# How we picked a crystal by its minimum direct gap from crystals of space group R-3m

The question was which of 13 crystals of space group R-3m had a minimum direct gap of 0.5 eV, within 0.1 eV. We calculated the minimum direct gap one candidate at a time, with PW91 in SIESTA.

What we knew going in was the mean atomic mass of each candidate, shown below.

| candidate | mean atomic mass (u) |
|---|---|
| MgSnO2 | 44 |
| Pb4SeS3 | 125 |
| MgZnO2 | 30 |
| YInN2 | 58 |
| LiRhO2 | 35 |
| LiGaO2 | 27 |
| Mg6ZnO7 | 23 |
| ScAuO2 | 68 |
| KBiTe2 | 126 |
| TlBiTe2 | 167 |
| YGaN2 | 47 |
| NaBiTe2 | 122 |
| LiBiTe2 | 118 |

Earlier work on crystals of space group R-3m had shown that a higher mean atomic mass mostly meant a smaller minimum direct gap, so we chose accordingly. First up was Mg6ZnO7. Its minimum direct gap was 3.4 eV. The value was too high. Next came TlBiTe2, a crystal with a higher mean atomic mass (167 u), and it gave 0.5 eV. This was the crystal we wanted, so we stopped there.